Selecting from crystals of space group Cm that contain phosphorus by formation energy

Using PBE in SIESTA 5.4.2, the formation energy is calculated candidate by candidate until one of the 9 crystals of space group Cm that contain phosphorus comes within 0.020 eV/atom of -0.388 eV/atom. Listed below is the volume per atom of the candidates, as found in earlier calculations.

| candidate | volume per atom (Å³) |
|---|---|
| Al2In3Sb2P3 | 27.9 |
| Al5GaAs3P3 | 22.5 |
| Bi3SbPClO4 | 19.5 |
| Al3Ga2InP6 | 22.0 |
| Al4In3As6P | 25.8 |
| GaIn5As4P2 | 27.9 |
| Au4Pb2SbP3 | 24.1 |
| Au4Pb2SbAsP2 | 25.2 |
| Ga5InP6 | 22.2 |

For crystals of space group Cm that contain phosphorus, earlier results suggest that the formation energy is mostly higher where the volume per atom is larger. Candidates are chosen with this in mind.

For GaIn5As4P2, the first candidate, the result is -0.244 eV/atom. Since the value is above the target, a candidate with a smaller volume per atom is chosen: Al4In3As6P, at 25.8 Å³. Its result is -0.397 eV/atom. This crystal is the one that was looked for, found after two runs.